For Na2Si2O5 (Ccc2), we want the biaxial strain in the (001) plane that gives a volume per atom of 13.858 Å³ within 0.010 Å³. Calculations with r2SCAN in VASP 6.6.1 settle this. Runs are possible only at the following settings: -0.5, 0, +0.5 and +1 %.

At 0 %, the first result is 13.671 Å³. Because stretching a crystal usually gives it more volume, a value that is too low calls for +1 % next. This run gives 13.859 Å³. That is within the tolerance, which ends the search after two runs.